We searched 9 crystals of two elements for one with a maximum zone-centre phonon frequency without LO shift of 354 cm⁻¹, within 20 cm⁻¹, computing the maximum zone-centre phonon frequency without LO shift of each candidate in turn with optB88-vdW in CP2K. For each candidate the mean atomic mass was known beforehand, as the table shows.

```
candidate           mean atomic mass (u)
WS3 (ReO3 type)                    70.00
CrSi2 (P6_222)                     36.06
NbB2 (P6/mmm)                      38.18
GaP (zinc blende)                  50.35
InAs (zinc blende)                 94.87
NbMo (CsCl type)                   94.43
SnSe2 (CdI2 type)                  92.22
AlRh (CsCl type)                   64.95
YH2 (fluorite)                     30.31
```

For crystals of two elements, earlier results show a lower maximum zone-centre phonon frequency without LO shift mostly where the mean atomic mass is higher, so this trend guides the search.

Starting with InAs, we obtain 201 cm⁻¹. The result is under the target, so the next choice was WS3, with its lower mean atomic mass of 70.00 u. It gives 360 cm⁻¹. This lies within the tolerance around the target of 354 cm⁻¹, so this crystal is the one sought, found after two runs.